**Search over biaxial strain in the (001) plane for the Sommerfeld coefficient of RuO2 (rutile)**

Search over biaxial strain in the (001) plane for RuO2 (rutile). Target Sommerfeld coefficient: 4.15 mJ/(K²·mol of atoms) ± 0.05 mJ/(K²·mol of atoms). Method PBEsol+DMFT, program w2dynamics 1.1.5 on the bands of Quantum ESPRESSO 7.5. All structures were relaxed with r2SCAN before these calculations. The calculations assume a paramagnet at 600 K. We can compute at -2.25, -1.5, -0.75 and 0 %, and at no setting in between.

Starting at 0 %: 4.62 mJ/(K²·mol of atoms). Too high on the first run, which already used an extreme setting. The search can only continue on the opposite side. -1.5 % gives 3.92 mJ/(K²·mol of atoms). Straight-line estimate: -1.01 %. Next run at -0.75 %, the nearest available, returns 4.13 mJ/(K²·mol of atoms). This is within tolerance of the target, so the search ends.